The volume per atom of Mn3Co3Pt2 (P4mm) should come to 13.47 Å³, within 0.01 Å³. I searched for the strain along [110] under uniaxial stress that does this, using PBE in the unnamed plane-wave code. Keep in mind that the settings are limited to -2.4, -1.2, 0, +1.2 and +2.4 %.

At -1.2 %, the result was 13.29 Å³. So far the value is too low. Since stretching a crystal usually gives it more volume, the next setting should be +1.2 %. It gives 13.42 Å³. From the last two runs, a linear estimate gives roughly +2.1 %. So I ran +2.4 %, the nearest setting. That gave 13.47 Å³. This lies within the tolerance of the target. The search took three runs.